# Tuning the mean nearest-neighbour distance of CrW4 (R-3m) by biaxial strain in the (11-20) plane

The aim was to find the biaxial strain in the (11-20) plane at which the mean nearest-neighbour distance of CrW4 (R-3m) reached 2.6491 Å, within 0.0040 Å. This was done with r2SCAN calculations in VASP. The calculations were restricted to the settings -3, -2, -1 and 0 %, and no other values were accessible.

The first run, at 0 %, gave 2.6736 Å. The value so far was too high. Since stretching a crystal usually moves its atoms apart, the next run used -2 %, which gave 2.6176 Å. Drawing a straight line through the last two results placed the target near -0.9 %. The closest setting available was -1 %, and it gave 2.6471 Å. The search was therefore finished, having reached 2.6491 Å within the tolerance.